We want to know at which share of Te replaced by Se the lattice parameter b of Bi4Te3 (C2/m) comes to 4.3140 Å, allowing a deviation of 0.0070 Å. Calculations with PBE+D3(BJ) in VASP 6.6.1 give the answer. The runs can only be made at the following settings: 0, 16.7, 66.7, 83.3 and 100 %.

We start at 100 %. This gives 4.2924 Å. The first run was made at an extreme setting, and the result was below the target. This leaves settings on one side only. We therefore try 83.3 % next and obtain 4.3113 Å. This meets the tolerance, and the search finishes.